### Searching crystals of space group Pm-3m for a given elastic constant C44

Here the aim is to find, among 9 crystals of space group Pm-3m, one with an elastic constant C44 of 5.8 GPa, within 1.0 GPa. The calculations use optB88-vdW in SIESTA and cover one candidate at a time.

For each candidate, the mean nearest-neighbour distance is already known from earlier calculations. The following table gives these values.

```
candidate,mean nearest-neighbour distance (Å)
Y4PTe3,3.0280
Zn4Se3S,2.6679
Mg4Se3S,2.7310
Y4PN3,2.5673
Ca3SnO,2.6071
Pb4Se3S,3.1009
Sn4Se3S,3.0366
Te,3.2269
Sr3SnO,2.7849
```

Earlier results for crystals of space group Pm-3m show that those with a larger mean nearest-neighbour distance mostly have a lower elastic constant C44. This guides the choice.

First, Zn4Se3S is calculated. The result is 39.2 GPa. The result is too high. The next candidate is Y4PTe3, with a larger mean nearest-neighbour distance of 3.0280 Å. It gives 17.5 GPa. A linear estimate from the last two results places the target near a mean nearest-neighbour distance of 3.2222 Å. The closest remaining candidate is Te (3.2269 Å). It gives 5.1 GPa. This is the crystal that was looked for. The search ends here.